This part of the data set records a search for the strain along [001] under uniaxial stress that brings the electronic permittivity of TiO2 (Pbcn) to 7.584, to within 0.005, using calculations with PBEsol in VASP 6.6.1. Because runs are possible only at -0.8, 0, +0.8 and +1.6 %, any setting outside this list lies beyond what the data set can address.

Starting at +0.8 %, the value obtained is 7.546.

This is too low, and a single run does not show which way to move, so a second run is made at 0 %, which gives 7.512.

Drawing a straight line through the two most recent results puts the target at about +1.69 %. The closest setting that can be used is +1.6 %, which gives 7.583.

This meets the target of 7.584 within the tolerance, and the search stopped after three runs in total.